The task: find which of 13 crystals of space group C2/m reaches a mean nearest-neighbour distance of 2.513 Å, within 0.030 Å, calculating one candidate at a time with SevenNet-0 in SevenNet.

Known values of mean atomic mass for the candidates:

```
candidate   mean atomic mass (u)
VCr2As2I2                     80
SrZrC4                        38
Co2PtIr                      126
Ta2SO4                        65
CoCuAu2                      129
Ga2InN3                       49
ZrHf2TiN4                     69
TiTa2Al9                      54
Sr2NbRuO6                     47
Li2VCoS4                      31
Al5Ni3Cu2                     44
Co2NiPdPt2                   112
Zr4CuAg                       89
```

In earlier results for crystals of space group C2/m, mean atomic mass and mean nearest-neighbour distance mostly rise together, a higher mean atomic mass coming with a larger mean nearest-neighbour distance. The next candidate is chosen accordingly.

The search starts with CoCuAu2: 2.676 Å.

The value is too high, so Co2NiPdPt2 is tried next for its lower mean atomic mass of 112 u. It gives 2.626 Å.

Linear estimate from the last two results: a mean atomic mass of about 74 u. Next is ZrHf2TiN4, nearest at 69 u, giving 2.219 Å.

By a straight line through the last two points, the target lies at a mean atomic mass near 100 u. The closest candidate left, Zr4CuAg at 89 u, yields 2.921 Å.

The last two results, joined by a straight line, suggest a mean atomic mass of about 77 u. Among the rest, VCr2As2I2 (80 u) is nearest. It gives 2.503 Å.

This is the crystal that was looked for, and the search ends.